# Share of Cd replaced by Zn as a means of fixing the lattice parameter b of Cd4Te2SeS (Amm2)

This experiment determines, with Stillinger-Weber in LAMMPS 22 Jul 2025, the share of Cd replaced by Zn at which Cd4Te2SeS (Amm2) has a lattice parameter b within 0.0200 Å of 8.2694 Å. The available settings are limited to 0, 25, 50, 75 and 100 %, and each run uses one of these.

Run 1, at 0 %, gives 8.7386 Å. The first run used an end setting of the range and its result was too high, so only settings on one side remain. The next is 50 %, which gives 8.5214 Å.

The step went in the right direction but not far enough, so the next run is at 75 %, further on. It gives 8.3412 Å. Right direction, insufficient step. Next run at 100 %: 8.2296 Å. The search ends without a match. Settings 75 % and 100 % are adjacent, and their results bracket the target of 8.2694 Å, yet both fall outside the tolerance. The closest is 100 %, giving 8.2296 Å. Linear interpolation between them places the target at about 91 %.